C (P6_3/mmc): which biaxial strain in the (0001) plane gave the mean nearest-neighbour distance we were after

The question was at which biaxial strain in the (0001) plane the mean nearest-neighbour distance of C (P6_3/mmc) would reach 1.407 Å, within 0.002 Å, and we answered it with GFN1-xTB calculations in tblite. Only the settings -2.4, -1.6, -0.8 and 0 % are admissible for the calculations.

To begin with we ran at 0 %, and the result was 1.419 Å.

Since stretching a crystal usually moves its atoms apart, and our value was too high, we went to -0.8 % next. It came out at 1.408 Å.

So we had hit the target within the tolerance and stopped.